Finding the biaxial strain in the (100) plane at which Zr2Ti2NbN5 (Immm) reaches a target mean nearest-neighbour distance

This section seeks the biaxial strain in the (100) plane that brings the mean nearest-neighbour distance of Zr2Ti2NbN5 (Immm) to 2.186 Å, within 0.001 Å. The calculations are done with MACE-MPA-0 in MACE. Within this work, runs are possible at -1.5, 0, +1.5 and +3 % and at no other settings.

A first run is made at +1.5 % and gives 2.194 Å.

It is known that stretching a crystal usually moves its atoms apart. With the present value too high, the next run therefore uses -1.5 %, which yields 2.174 Å.

From a straight line through the last two points, about +0.3 % should reach the target. Running at the nearest setting, 0 %, gives 2.186 Å.

This is within the tolerance, so the search ends here.